**PbSe (rock salt): transverse speed of sound against share of Pb replaced by Sn**

Runs in VASP with PBEsol are used to find the share of Pb replaced by Sn at which the transverse speed of sound of PbSe (rock salt) comes to 2.230 km/s, to within 0.020 km/s. The available settings are 0, 25, 50, 75 and 100 %, and no others.

Starting at 75 %, the value comes out at 2.110 km/s. Too low. The direction is not yet known, so a second run is made at 50 %. It gives 2.023 km/s. That moved away from the target, so the search turns back to 100 %. It gives 2.220 km/s. The result is within the tolerance. The search is complete after three runs.